Finding a crystal with a given minimum direct gap among sheets that contain sulfur

Suppose we want a crystal with a minimum direct gap of 2.117 eV, give or take 0.070 eV, among 13 sheets that contain sulfur. We calculate the minimum direct gap of the candidates one by one with r2SCAN+D3(BJ)-ATM, using the unnamed plane-wave code.

We begin with what earlier calculations tell us: the mean nearest-neighbour distance of every candidate, shown in the table below.

```
candidate           form  mean nearest-neighbour distance (Å)
Li3AlGa2S6  single layer                                 2.32
GaS             2 layers                                 2.33
MoS2            2 layers                                 2.40
MoSeS       single layer                                 2.44
WTeS        single layer                                 2.52
V2Pd3S8         3 layers                                 2.18
Sn2SeS3         4 layers                                 2.59
SnS2            3 layers                                 2.57
ZrS3            2 layers                                 2.34
HfTeS       single layer                                 2.66
W2SeS3      single layer                                 2.42
Sn4Se5S3        3 layers                                 2.64
NbReMoS6        3 layers                                 2.40
```

A useful guide here comes from earlier results for sheets that contain sulfur. In these, a larger mean nearest-neighbour distance is mostly found together with a smaller minimum direct gap, and we chose candidates accordingly. The first candidate is Li3AlGa2S6, and its minimum direct gap comes out as 3.261 eV. That is too high. The next candidate should have a larger mean nearest-neighbour distance, so we choose SnS2, with 2.57 Å, and obtain 2.135 eV. So this is the crystal that was sought, and the search ends at this point.